**On the pressure required for a given lattice parameter a of CdSe (wurtzite)**

This problem asks for the pressure that brings the lattice parameter a of CdSe (wurtzite) to 4.333 Å, within 0.005 Å. Each run is an rSCAN calculation in GPAW. Only the settings 0, 1, 2 and 4 GPa are available for the runs.

The first run, at 4 GPa, gives 4.236 Å. With the value too low, the choice of the next setting follows from physics: pressure usually shortens the lattice parameters. The run at 1 GPa gives 4.307 Å.

A linear estimate from the last two results places the target at about -0.1 GPa. The closest setting available, 0 GPa, gives 4.334 Å. This result is acceptable within the tolerance, which ends the search.